### Screening of crystals that contain barium for a target volume per atom

Among 11 crystals that contain barium, a crystal with a volume per atom of 18.05 Å³, within 0.80 Å³, is sought. Candidates are calculated one after the other with PBE+D3(BJ) in VASP 6.6.1.

For all candidates, the mean atomic mass is known in advance. The values are given in the following table.

```
candidate	structure	mean atomic mass (u)
BaPbF4	P4/nmm	70
BaSnTeO2	P4/mmm	83
BaI2	P-62m	130
Ba2N	R-3m	96
BaSnSO2	P4/mmm	64
BaSnSeO2	P4/mmm	73
Ba2CdSnH8	P4mm	43
BaCaH4	P-6m2	30
BaZrTe6	Amm2	124
BaSb2	P2_1/m	127
BaZnF4	R-3m	46
```

For crystals that contain barium, it is known from earlier results that a higher mean atomic mass mostly goes with a larger volume per atom. Candidates are chosen with this in mind.

A first calculation was made for BaI2, giving 40.81 Å³.

The last result lies above the target, which points to a crystal with a lower mean atomic mass. Ba2CdSnH8, at 43 u, produces 14.53 Å³.

To bring the result up, a candidate with a higher mean atomic mass is needed. The next calculation is for BaSnSO2, with a mean atomic mass of 64 u, and gives 18.14 Å³.

The result matches the target, 18.05 Å³, and this crystal is accepted. The search is completed after three runs.